At which biaxial strain in the (001) plane does the density of TiSiO4 (Cmmm) reach 4.291 g/cm³, within 0.006 g/cm³? We answer this with r2SCAN calculations in the unnamed code. Only the settings -1, -0.5, 0, +0.5 and +1 % are available for runs.

The first run, at 0 %, gives 4.261 g/cm³. The value is too low. Since stretching a crystal usually lowers its density, the next setting to try is −0.5 %, which gives 4.291 g/cm³. The result is within the tolerance, so no more runs are needed. The search took two runs.